The goal is a formation energy of -0.0583 eV/atom, within 0.0004 eV/atom, for CdSnP2 (I-42d). The setting to adjust is the share of P replaced by As, and each run uses LDA in SIESTA. Runs can only be set up at the following settings: 0, 25, 50, 75 and 100 %.

At 50 %, the first run gives -0.0592 eV/atom.
Next, to find out which way to move from a value that is too low, we run at 25 %: -0.0582 eV/atom.
That is close enough to -0.0583 eV/atom to lie within the tolerance, so the search stops after two runs.